Which biaxial strain in the (010) plane gives Ni2Pt2SiGe3 (Pm) a volume per atom of 14.75 Å³, within 0.02 Å³? To find out, we ran PBEsol calculations in the unnamed code at several settings. The available settings for this search are -1.5, 0, +1.5 and +3 %, so the answer has to be taken from these alone.

The initial setting is 0 %, and it gives 14.45 Å³. With the value too low, the choice of the next setting follows from the fact that stretching a crystal usually gives it more volume. Accordingly, +3 % is tried next, and it yields 14.75 Å³. This lies within the tolerance, which completes the search.